At which strain along a shortest lattice vector under uniaxial stress does the minimum direct gap of GeSnSe2S2 (single layer) come to 0.728 eV, within 0.007 eV? This is found out here by a series of calculations with r2SCAN, carried out in VASP 6.6.1. It should be kept in mind that runs are possible at -2, -1, 0, +1 and +2 % and at no other settings.

At 0 %, the first run gives 0.692 eV.
Since the value is too low and the right direction is not yet known, a second run is made at -1 %. This gives 0.659 eV.
If a straight line is drawn through the last two results, the target is reached at about +1.1 %. The run is made at the nearest available setting, +1 %, and gives 0.728 eV.
The result is close enough to the target, 0.728 eV, and no further runs are needed. In total, three runs were made.